We are looking for a crystal among 12 crystals of space group Cm whose effective electron mass is 0.285 mₑ, to within 0.020 mₑ. Each candidate is calculated with r2SCAN in VASP 6.6.1, one after the other. For each candidate, the band gap is known from previous calculations, as listed below.

| candidate | band gap (eV) |
|---|---|
| Al5InSbAs3P2 | 1.14 |
| CaMg2CdS4 | 3.03 |
| K2Na2H4SeS3 | 3.52 |
| Y2AlBN4 | 2.17 |
| Y2In3BN6 | 0.89 |
| Sc2GeSnO7 | 4.21 |
| MgZn2O3 | 1.96 |
| Al2Ga2InAs5 | 1.28 |
| HfAl4Si2GeO14 | 4.67 |
| AlGa4Sb2As3 | 0.68 |
| LaY2Sc3O9 | 3.81 |
| AlGa4Sb4As | 0.59 |

A useful guide comes from earlier results for crystals of space group Cm: where the band gap is larger, the effective electron mass is mostly larger as well.

We started with K2Na2H4SeS3, which gives 0.373 mₑ. Since the value is too high, we picked CaMg2CdS4, which has a smaller band gap of 3.03 eV. The result is 0.278 mₑ. This crystal is the one we were looking for, so the search stops here.